This section determines, by MACE-MPA-0 calculations in MACE, the pressure that brings the lattice parameter c of NbMoN2 (P-6m2) to 11.0930 Å within 0.0050 Å. Runs can be performed at 0, 2.5, 5, 7.5 and 10 GPa, and at no other setting.

Run 1: at 0 GPa, result 11.1909 Å. Present result: too high. Relevant relation: pressure usually shortens the lattice parameters. Next setting: 2.5 GPa. Result at 2.5 GPa: 11.1649 Å. A straight line through the two most recent runs puts the target at roughly 9.4 GPa. The next run uses 10 GPa, the closest possible setting, and yields 11.0897 Å. The deviation from 11.0930 Å is within the tolerance. The search is complete after three runs.

All runs described above are listed below in the order in which they were made.

```
pressure (GPa)    c (Å)
0               11.1909
2.5             11.1649
10              11.0897
```